The aim is to find, among 10 films that contain magnesium, one with an electron affinity of 3.09 eV, give or take 0.05 eV. Candidates are calculated one by one with HSE06 in VASP 6.6.1. For the record, r2SCAN was used to relax the crystal structures before these values were calculated. Each candidate's band gap is available from earlier work, summarised here:

| candidate | crystal structure | film | band gap (eV) |
|---|---|---|---|
| Mg2C(110) | antifluorite | 15.3 Å | 1.316 |
| MgPb3S4(10-10) | R-3m | 3.5 Å | 1.027 |
| Mg2TaN3(010) | C2/m | 9.2 Å | 1.481 |
| MgCd3O4(010) | Amm2 | 8.6 Å | 1.929 |
| MgSc2GeO6(010) | P2_1/c | 5.3 Å | 4.866 |
| MgScGaO4(11-20) | R3m | 6.6 Å | 4.741 |
| CaMg2Sb2(10-11) | P-3m1 | 10.6 Å | 1.616 |
| MgSe(11-20) | – | 8 Å, Se at the surface | 3.859 |
| MgZnCd3Te5(11-20) | R3m | 4.5 Å | 2.955 |
| MgZnO2(110) | P4/mmm | 17.0 Å | 2.978 |

In earlier results for films that contain magnesium, a smaller electron affinity mostly came with a larger band gap, so the band gap serves as a guide.

First up is MgSc2GeO6(010), which gives 2.50 eV. The result is below the target. Moving to a smaller band gap, we try MgSe(11-20) (3.859 eV), which gives 3.08 eV. That is a match, which ends the search after two runs.